# Search for a wanted effective electron mass among crystals of space group Pmc2_1

Which of 8 crystals of space group Pmc2_1 has an effective electron mass of 0.263 mₑ, within 0.010 mₑ? To answer this, the effective electron mass is calculated with PBE in VASP for one candidate after another.

Earlier calculations give the band gap of each candidate, as listed below.

\begin{tabular}{lr}
\hline
candidate & band gap (eV) \\
\hline
MgZnSn2O6 & 1.48 \\
ScGaN2 & 2.38 \\
MgZnGe2O6 & 2.22 \\
MgCdSn2O6 & 1.34 \\
AlGaPN & 0.71 \\
SrCaC2O6 & 4.80 \\
ZnCdSnO4 & 0.54 \\
La2Te2BrCl & 0.77 \\
\hline
\end{tabular}

In earlier results for crystals of space group Pmc2_1, the band gap and the effective electron mass mostly rise together, so that a larger band gap tends to mean a larger effective electron mass. The candidates are picked with this in mind.

The first candidate is ScGaN2, and its effective electron mass comes out at 0.318 mₑ. This is too high, so the next candidate has a smaller band gap: MgZnSn2O6, whose band gap is 1.48 eV. It gives 0.210 mₑ. A linear estimate puts the target at a band gap of about 1.92 eV. Of the remaining crystals, MgZnGe2O6 comes closest with 2.22 eV, and its calculation gives 0.269 mₑ. That value is close enough to 0.263 mₑ, so this crystal is the one sought, found after three runs.